A screen of crystals that contain nickel for a chosen density

The goal is a density of 9.471 g/cm³, within 0.100 g/cm³, among 10 crystals that contain nickel. Each candidate is calculated in turn, using WC in SIESTA 5.4.2.

Each candidate's mean atomic mass is known beforehand and given below.

```json
[
  {"candidate": "Fe3Co2Ni (P4/mmm)", "mean atomic mass (u)": 57.3},
  {"candidate": "Ni4Si3Ge (Pmm2)", "mean atomic mass (u)": 49.0},
  {"candidate": "Ti2Ni (antifluorite)", "mean atomic mass (u)": 51.5},
  {"candidate": "NiPdO2 (R-3m)", "mean atomic mass (u)": 49.3},
  {"candidate": "Al3FeNi3Ag (P4mm)", "mean atomic mass (u)": 52.6},
  {"candidate": "La2NiSiTe6 (P4/mmm)", "mean atomic mass (u)": 113.0},
  {"candidate": "MnNi (CsCl type)", "mean atomic mass (u)": 56.8},
  {"candidate": "Mn3Zn4Ni (Cmmm)", "mean atomic mass (u)": 60.6},
  {"candidate": "NiCu2 (Immm)", "mean atomic mass (u)": 61.9},
  {"candidate": "NiAu (CsCl type)", "mean atomic mass (u)": 127.8}
]
```

Earlier results for crystals that contain nickel show that those with a higher mean atomic mass mostly have a higher density. This guides the choice of candidates.

A first run on MnNi yields 7.913 g/cm³. Since the result falls short, the next pick has a higher mean atomic mass: NiCu2 at 61.9 u, yielding 9.406 g/cm³. That matches the target of 9.471 g/cm³, and the search among crystals stops here.